The question is which of 15 films that contain selenium reaches an ionisation energy of 3.743 eV, with a tolerance of 0.090 eV. PBEsol calculations in GPAW test one candidate at a time.

The following values of mean nearest-neighbour distance for the candidates come from earlier calculations.

\begin{tabular}{lrrr}
\hline
candidate & crystal structure & film & mean nearest-neighbour distance (Å) \\
\hline
GeSe2(110) & I-42d & 8.2 Å & 2.2980 \\
Zn2HgSe3(100) & Imm2 & 8.2 Å & 2.4318 \\
GaInTl2Se4(110) & P2/m & 10.2 Å & 2.7181 \\
LiGaSeS(100) & Pmn2\_1 & 7.8 Å & 2.3386 \\
Te11Se(001) & C2 & 5.9 Å & 2.9202 \\
Cd2HgSe2S(100) & Imm2 & 4.3 Å & 2.5136 \\
Zn2SeS(11-20) & P3m1 & 7.8 Å & 2.3025 \\
TlCuSe2(110) & I-42d & 8.3 Å & 2.4148 \\
Zn3TeSeS(11-20) & P3m1 & 6.0 Å & 2.3687 \\
GaCuSeS(010) & Cc & 15.4 Å & 2.2945 \\
NaCuSe(100) & P4/nmm & 10.1 Å & 2.5576 \\
ZnHgSe2(10-10) & P6\_3mc & 10.8 Å & 2.4658 \\
Cd3SeS2(110) & Cmc2\_1 & 12.6 Å & 2.5043 \\
SrSe(110) & rock salt & 6.6 Å & 3.0542 \\
HgSe(11-20) & wurtzite & 6.5 Å & 2.6048 \\
\hline
\end{tabular}

Earlier results for films that contain selenium show that those with a larger mean nearest-neighbour distance mostly have a lower ionisation energy, and this guides the choice.

The first calculation, for Cd2HgSe2S(100), gives 5.631 eV. Since the value is too high, SrSe(110) follows, with its larger mean nearest-neighbour distance of 3.0542 Å. The result is 3.776 eV. Its result matches the target of 3.743 eV within the tolerance, and the search stops after two runs.